Searching crystals of space group C2 for a target mean nearest-neighbour distance

The question is which of 10 crystals of space group C2 has a mean nearest-neighbour distance of 1.66 Å, within 0.04 Å. We calculate the mean nearest-neighbour distance one candidate at a time with PET-OMat-S in UPET.

We already have the mean atomic mass for all candidates, as shown in the table.

```
candidate	mean atomic mass (u)
In3B5N8	31.91
LiAlAs2O7	26.89
Co4SiGe7	64.35
Al7As4P3	41.53
Tl2CuAgSn4P8	81.43
TiVSi2Ge2	50.04
HfSiO4	45.10
TiNiSi2Ge2	51.33
YSc2AlN4	32.73
Si3GeO8	23.74
```

Among crystals of space group C2, those with a higher mean atomic mass mostly have a larger mean nearest-neighbour distance as well, judging by earlier results. That shapes which candidate we try. For the first candidate, LiAlAs2O7, the mean nearest-neighbour distance is 1.75 Å. That is too high, so we move to a crystal with a lower mean atomic mass: Si3GeO8, at 23.74 u. It gives 1.64 Å. So this is the one, and the search ends here.